Aim of this experiment: find the biaxial strain in the (110) plane that brings the density of MoSi2 (I4/mmm) to 6.186 g/cm³ (tolerance 0.020 g/cm³). Method: PBE, as implemented in VASP. Keep in mind that calculations are possible at -2, -1, 0, +1 and +2 % and at no other settings.

At +2 %, the first calculation gives 5.998 g/cm³.

Known from physics: stretching a crystal usually lowers its density. With the current value too low, the search moves to 0 % and obtains 6.198 g/cm³.

This lies within the tolerance around the target of 6.186 g/cm³, so the search ends after two runs.

For reference, interpolation between the runs gives about +0.12 % for exactly 6.186 g/cm³.